**Matching the mean nearest-neighbour distance of Sr2ZrHfO6 (I4/m) to a target value through the biaxial strain in the (110) plane**

For Sr2ZrHfO6 (I4/m), the biaxial strain in the (110) plane giving a mean nearest-neighbour distance of 2.1594 Å (within 0.0020 Å) is determined by a series of PBE runs in SIESTA 5.4.2. No settings other than -3, -2, -1 and 0 % were considered in the runs.

A first run at 0 % gives 2.2013 Å. It is known that stretching a crystal usually moves its atoms apart. As the current value is too high, −2 % is run next and gives 2.1726 Å.

A straight line through the last two runs reaches the target at about −2.9 %. The nearest available setting, −3 %, gives 2.1587 Å. With this, the tolerance is satisfied. In total, three runs were made.